**Tuning the band gap of RbCl (CsCl type) by strain along [110] under uniaxial stress**

For RbCl (CsCl type), the strain along [110] under uniaxial stress is sought at which the band gap comes to 4.623 eV, with a tolerance of 0.006 eV. Each run uses LDA (VWN) as implemented in FLEUR. The crystal structures had been relaxed beforehand with PBEsol. The available runs are restricted to the settings 0, +1.2, +2.4 and +3.6 %.

At 0 %, the first run yields 4.699 eV. Because the initial run was made at the extreme setting and its value was too high, the search could continue in one direction only. At +1.2 % the value is 4.662 eV. The last two results, joined by a straight line, reach the target at roughly +2.5 %. At +2.4 %, the nearest available setting, the result is 4.625 eV. This lies within the tolerance, and the search is complete after three runs.